The question is which thickness of a film with (11-20) faces gives K4ZnP2 (R-3m) a mean nearest-neighbour distance of 2.7614 Å, allowing a deviation of 0.0020 Å. I answer it with the unnamed plane-wave code, at the PBEsol level. The available settings are limited to 5.6, 8.4, 11.2 and 13.9 Å. No other settings can be run.

Beginning with 11.2 Å, I get 2.7468 Å. Too low. To find the direction I need a second point, and at 13.9 Å I obtain 2.7602 Å. This result lies close enough to 2.7614 Å, and the search ends after two runs.